The question was at which biaxial strain in the (001) plane the volume per atom of Ti3Te4 (C2/m) reaches 24.63 Å³, within 0.03 Å³. We answered it with PET-OMat-S calculations in UPET. Only the settings -1, -0.5, 0, +0.5 and +1 % were available for the runs.

The search began at 0 %. The result was 24.44 Å³. Because stretching a crystal usually gives it more volume and the last result was too low, the next setting followed directly: +1 %. Its run gave 24.79 Å³. A straight line through the last two runs reached the target at about +0.54 %. The nearest available setting was +0.5 %, which gave 24.62 Å³. This was within the tolerance, so the search ended after three runs.

The runs described above are collected in the following table, in the order they were made.

| strain (%) | volume per atom (Å³) |
|---|---|
| 0 | 24.44 |
| 1 | 24.79 |
| 0.5 | 24.62 |